Screening films that contain titanium for a target density of states near the Fermi level

The search covers 13 films that contain titanium, and ends when a candidate with a density of states near the Fermi level of 1.138 states/eV per atom, within 0.040 states/eV per atom, is found. Each PBEsol calculation is done in Quantum ESPRESSO 7.5.

Previously calculated values of the mean nearest-neighbour distance are as follows for each candidate.

<table>
<tr><th>candidate</th><th>crystal structure</th><th>film</th><th>mean nearest-neighbour distance (Å)</th></tr>
<tr><td>TiW4(010)</td><td>Fmmm</td><td>4.5 Å</td><td>2.59</td></tr>
<tr><td>Ti2Ir2Si3Ge(010)</td><td>–</td><td>9 Å, Ge at the surface</td><td>2.40</td></tr>
<tr><td>Ti2AlMo(110)</td><td>Heusler</td><td>6.7 Å</td><td>2.65</td></tr>
<tr><td>TiPdSi2(001)</td><td>P2_1/m</td><td>13.7 Å</td><td>2.42</td></tr>
<tr><td>HfTiN(010)</td><td>Cmmm</td><td>7.5 Å</td><td>2.11</td></tr>
<tr><td>Ti4Al2CN(10-10)</td><td>P-3m1</td><td>5.2 Å</td><td>2.20</td></tr>
<tr><td>Ti4VCN4(001)</td><td>Immm</td><td>22.3 Å</td><td>2.06</td></tr>
<tr><td>HfTiCrN3(110)</td><td>I4mm</td><td>8.6 Å</td><td>2.02</td></tr>
<tr><td>HfTi2N3(001)</td><td>Immm</td><td>18.3 Å</td><td>2.11</td></tr>
<tr><td>Ti3Sn(001)</td><td>Cmcm</td><td>9.4 Å</td><td>2.75</td></tr>
<tr><td>Ti2Mo2CN(100)</td><td>I-4m2</td><td>8.4 Å</td><td>2.01</td></tr>
<tr><td>TiS(10-10)</td><td>NiAs type</td><td>8.3 Å</td><td>2.38</td></tr>
<tr><td>Ti3CN2(010)</td><td>Immm</td><td>6.3 Å</td><td>2.06</td></tr>
</table>

Candidates are picked using a trend seen in earlier results for films that contain titanium, where a larger mean nearest-neighbour distance mostly goes with a higher density of states near the Fermi level.

The first candidate is Ti2Ir2Si3Ge(010), with a density of states near the Fermi level of 0.663 states/eV per atom. The result falls short of the target, so a crystal with a larger mean nearest-neighbour distance is needed. Ti2AlMo(110), with 2.65 Å, gives 1.107 states/eV per atom. This crystal is therefore the one that was looked for, and no further candidates need checking.